# A search over strain along [001] under uniaxial stress for a target density in VPt (Pmma)

At which strain along [001] under uniaxial stress does VPt (Pmma) reach a density of 14.43 g/cm³, within 0.02 g/cm³? We determine this by r2SCAN calculations with VASP 6.6.1. In this protocol, the allowed settings are fixed to 0, +1.5, +3 and +4.5 %. Intermediate settings cannot be run.

We begin with 0 %, which yields 14.54 g/cm³. Known from physics: stretching a crystal usually lowers its density. With the current value too high, the search moves to +3 % and obtains 14.32 g/cm³.

From a linear estimate through the two most recent runs, the target should lie at about +1.5 %. The next run is at +1.5 %, the nearest available setting, and gives 14.43 g/cm³. The target is reached within the tolerance after three runs, and the search is complete.

The following table summarises the runs in the sequence in which they were performed.

\begin{tabular}{lr}
\hline
strain (\%) & density (g/cm³) \\
\hline
0 & 14.54 \\
3 & 14.32 \\
1.5 & 14.43 \\
\hline
\end{tabular}